**Screening point defects in crystals that contain phosphorus by maximum gap near the Fermi level**

Goal of this workflow: among 10 point defects in crystals that contain phosphorus, find one whose maximum gap near the Fermi level is within 0.03 eV of 4.25 eV. The candidates are calculated one at a time in VASP at the PBEsol level.

Each candidate's distance to the site's neighbours is known from previous calculations and is listed below.

| candidate | crystal structure | defect | mean distance to neighbours (Å) |
|---|---|---|---|
| MnP2O6 | P-31m | Cl-doped, cell of 27 atoms | 2.231 |
| Na4HgP2 | R-3m | Se-doped, cell of 28 atoms | 2.541 |
| AlGa2As2P | Cm | 25% Cd, −1% biaxial strain in the (001) plane | 2.568 |
| Ga4As3P | P-43m | Te-doped, cell of 32 atoms | 2.699 |
| GaAlP2 | Cm | 25% Ni | 2.191 |
| Al3InSbP3 | Pmm2 | Ge-doped, cell of 32 atoms | 2.399 |
| Al4AsP3 | R3m | Sb-doped, cell of 32 atoms | 2.565 |
| Al3In2AsP4 | R3m | Sn-doped, cell of 40 atoms | 2.529 |
| ScPO4 | I4_1/amd | As-doped, cell of 36 atoms | 1.692 |
| ZnSnP2 | I-42d | Sb-doped, cell of 32 atoms | 2.603 |

In earlier results for point defects in crystals that contain phosphorus, the maximum gap near the Fermi level was mostly smaller where the distance to the site's neighbours was larger. We use that to pick the next candidate.

Our first calculation is for Sn-doped Al3In2AsP4, with a result of 1.14 eV.

The result is below the target. Next is As-doped ScPO4, whose distance to the site's neighbours is smaller at 1.692 Å, and it comes out at 4.23 eV.

The result lies within the tolerance, which makes this crystal the answer.